The target was a density of 9.734 g/cm³, within 0.010 g/cm³, for HfTiPb2O6 (Fm-3m), to be reached by choosing the biaxial strain in the (001) plane. The calculations were done with PBEsol in Quantum ESPRESSO. Runs were possible only at -2.25, -1.5, -0.75 and 0 %.

The first run, at 0 %, gave 9.452 g/cm³.

The value so far was too low. Since stretching a crystal usually lowers its density, the next run used -0.75 %, which gave 9.546 g/cm³.

The straight line through the two latest points met the target at about -2.25 %. At -2.25 %, the nearest available setting, the result was 9.734 g/cm³.

This met the target: at -2.25 % the value was 9.734 g/cm³, after three runs in all.